# Matching a target electron affinity among films with (110) faces

Which of 11 films with (110) faces has an electron affinity of 5.8 eV, within 0.1 eV? The electron affinity is calculated with LDA in GPAW, one candidate at a time. Here is the band gap for each candidate, taken from earlier calculations.

\begin{tabular}{lrrr}
\hline
candidate & crystal structure & film & band gap (eV) \\
\hline
GaP(110) & zinc blende & 7.7 Å & 1.1 \\
GaCuSe2(110) & I-42d & 5.9 Å & 0.5 \\
CsSc3Au2Te6(110) & C2/m & 4.0 Å & 0.8 \\
RbBr(110) & CsCl type & 11.2 Å & 3.7 \\
RbKNa2H4(110) & – & 10 Å, Rb at the surface & 2.3 \\
LiCl(110) & rock salt & 16.1 Å & 5.0 \\
SnS2(110) & I-42d & 5.7 Å & 1.7 \\
Ga2S3(110) & Imm2 & 13.7 Å & 2.1 \\
Ge(110) & Ia-3 & 7.3 Å, H-capped & 0.6 \\
ZrSnS4(110) & Imma & 10.2 Å & 1.1 \\
CdO(110) & zinc blende & 14.2 Å & 0.3 \\
\hline
\end{tabular}

Previous results for films with (110) faces point to a simple pattern. Where the band gap is larger, the electron affinity is mostly smaller, and the search follows that.

Candidate one is Ge(110), and it gives 4.0 eV.

The result is below the target. Moving to a smaller band gap, we try CdO(110) (0.3 eV), which gives 5.8 eV.

This crystal meets the target, so the search is done.